Which biaxial strain in the (001) plane brings the strain normal to the plane of CoCuAu2Pd2 (Pm) to -1.884 %? We accept results within 0.200 %. Each run is done with LAMMPS at the EAM level. Only the settings -2, -1, +1 and +2 % are available for runs.

At -1 %, the first calculation gives 0.986 %.

So far the result is too high. From physics, a crystal that is stretched in a plane usually gets thinner across it. The next setting is chosen on the side this points to. +2 % gives -1.980 %. This matches -1.884 % within the tolerance. No further runs are needed.